## Adjusting the biaxial strain in the (001) plane to obtain a chosen strain normal to the plane for NbCoRuMo (Pmmm)

This study searches for the biaxial strain in the (001) plane that brings the strain normal to the plane of NbCoRuMo (Pmmm) to -3.7 %, to within 0.4 %, using PBEsol calculations in SIESTA 5.4.2. Runs can be performed at -2.4, -1.2, +1.2 and +2.4 %, and at no settings in between.

A first calculation at -2.4 % returns 3.4 %. At this point the result is too high. It is known that a crystal that is stretched in a plane usually gets thinner across it. This points the search toward -1.2 %, where the value is 1.7 %. According to a straight line through the previous two runs, the target lies at about +2.6 %. At +2.4 %, the setting closest to this, the calculation gives -3.7 %. That value is close enough to the target of -3.7 %, and no further runs are needed.